Calculations with rigid-ion Morse in LAMMPS are used to establish the biaxial strain in the (001) plane that gives BaZrO3 (cubic perovskite) an in-plane stress of 3.31 GPa, to within 0.60 GPa. No settings other than -1.5, -0.75, +0.75 and +1.5 % are available for runs.

A first calculation is made at −1.5 %, with the result −7.01 GPa. Because more stretching needs more tensile stress, a value that is too low indicates on which side the search should continue. Accordingly, +0.75 % is tried next, and 3.01 GPa is obtained. The tolerance is met, and no further runs are needed. In all, two runs were made.